This search targets a Fermi velocity of 6.775 ×10⁵ m/s, within 0.008 ×10⁵ m/s, for NiSi2 (fluorite), varying the shear strain between [001] and [110]. All runs use PBE in VASP. Calculations are available only at the following settings: 0, +0.75, +1.5 and +2.25 %.

Starting at 0 %, the calculation returns 6.868 ×10⁵ m/s.

The first run used the extreme setting at one end of the available range, and its value was already too high. Only settings on one side of it could therefore bring the value down, and the next run used +1.5 %, which gave 6.778 ×10⁵ m/s. The result agrees with the target of 6.775 ×10⁵ m/s within the tolerance, so no further runs were made.